# Control of mean nearest-neighbour distance in SiGeSn (C2/m) by biaxial strain in the (001) plane

For SiGeSn (C2/m), we seek the biaxial strain in the (001) plane that yields a mean nearest-neighbour distance of 2.436 Å to within 0.001 Å, by means of LDA calculations in CP2K 2026.2. The settings considered here are limited to -0.5, 0, +0.5 and +1 %.

The first calculation, at +0.5 %, gives 2.442 Å. The present value is too high. Because stretching a crystal usually moves its atoms apart, the appropriate next setting is 0 %, and this yields 2.436 Å. The target is reproduced within the tolerance, and the search terminates at this point.